**Tuning the mean nearest-neighbour distance of ZrHfTe2Se2 (P2/m) by strain along [001] under uniaxial stress**

The target is a mean nearest-neighbour distance of 2.7448 Å for ZrHfTe2Se2 (P2/m), within 0.0010 Å. We calculate with r2SCAN+D3(BJ) in VASP 6.6.1 to locate the strain along [001] under uniaxial stress that gives it. Runs are available at -2.4, -1.2, 0, +1.2 and +2.4 % and at no other setting.

The first run, at +2.4 %, gives 2.7505 Å. It is known that stretching a crystal usually moves its atoms apart. As the present result is too high, the search continues with 0 % and finds 2.7401 Å. The last two runs define a straight line that hits the target at about +1.1 %. We calculate at the nearest available setting, +1.2 %, which gives 2.7451 Å. That meets the target of 2.7448 Å within the tolerance, and the search stops after three runs.